# ZrHf4N5 (Immm): finding the share of N replaced by C that gives the wanted lattice parameter b

At what share of N replaced by C does the lattice parameter b of ZrHf4N5 (Immm) reach 4.6429 Å, within 0.0060 Å? We answer this with rev-vdW-DF2 calculations in CP2K. Pick from 0, 20, 80 and 100 %. Those are the only settings we can run.

We start at 0 %. The result is 4.5314 Å. The first run sat at one end of the settings, and the value was too low. There is nowhere to go but the other way. So the next run uses 80 %, which gives 4.6186 Å.

Good direction, but we need more. At 100 % the result is 4.6446 Å. The search ends here, after three runs, since this result meets the target within the tolerance. For exactly 4.6429 Å, we would need about 98.7 %, by interpolation between the runs.